We seek the thickness of a film with (11-20) faces at which CoPtO2 (R-3m) has a density of states near the Fermi level of 0.564 states/eV per atom, to within 0.010 states/eV per atom. The density of states near the Fermi level is calculated with PBE using Quantum ESPRESSO 7.5. Consider only 4.3, 5.7, 7.1 and 8.6 Å, since runs at any other setting are not possible here.

The run at 4.3 Å returns 0.865 states/eV per atom. The first value is too high, and it was obtained at an end of the range. Only one direction is left. Setting 5.7 Å gives 0.609 states/eV per atom. Right direction, too small a step. At 7.1 Å the calculation gives 0.562 states/eV per atom. The value is accepted. In total, three runs were made.